Among crystals of space group P3m1 that contain nitrogen, a crystal with the wanted mean nearest-neighbour distance

Which of these 15 crystals of space group P3m1 that contain nitrogen has a mean nearest-neighbour distance of 1.9666 Å, to within 0.0100 Å? We work through them one at a time with MACE-MPA-0 in MACE 0.3.16.

Each candidate's mean atomic mass is known in advance and given below.

| candidate | mean atomic mass (u) |
|---|---|
| AlGaIn2AsN3 | 55.4 |
| Al3PN2 | 23.3 |
| AlGa5N6 | 38.3 |
| Al3SbPN | 41.3 |
| Al2In4PN5 | 51.2 |
| In3Sb2N | 100.3 |
| Al2GaInN4 | 36.8 |
| ScAlAsN | 40.2 |
| Hg2SiGeN4 | 69.7 |
| HfNbCrN3 | 60.9 |
| YAl4BN6 | 24.3 |
| Al5Ga5C6N2 | 32.4 |
| NbCrWN3 | 61.8 |
| Al3In3P2N4 | 45.3 |
| NiSiN2 | 28.7 |

To pick candidates we lean on earlier results for crystals of space group P3m1 that contain nitrogen: those with a higher mean atomic mass mostly have a larger mean nearest-neighbour distance.

For HfNbCrN3, the first candidate, the mean nearest-neighbour distance is 2.1426 Å. To bring the value down we choose a lower mean atomic mass: ScAlAsN has 40.2 u and gives 2.0850 Å. That is too high, so next we take a crystal with a lower mean atomic mass: YAl4BN6, whose mean atomic mass is 24.3 u. It gives 1.8535 Å. A straight line through the last two results puts the target at a mean atomic mass of about 32.1 u. Of the candidates left, Al5Ga5C6N2 comes nearest (32.4 u), and it gives 1.9674 Å. The result lies within the tolerance, so this crystal is the one we wanted.